Target volume per atom of Ga2TeS2 (I4_1md) and the corresponding share of Ga replaced by In

A volume per atom of 25.981 Å³, within 0.300 Å³, was sought for Ga2TeS2 (I4_1md) by varying the share of Ga replaced by In. All runs were performed with r2SCAN in the unnamed code. The settings available for the runs are limited to 0, 25, 50, 75 and 100 %.

The calculation at 75 %, the first of the series, gave 30.669 Å³. As the value was too high and the direction of change was not yet known, a second run was made at 50 %. It gave 29.131 Å³.

The direction proved correct but the step too small, and a further run at 25 % gave 27.588 Å³. Since the last step approached the target without reaching it, the setting was moved further, to 0 %, yielding 26.064 Å³. This result is within the tolerance, so the search was concluded.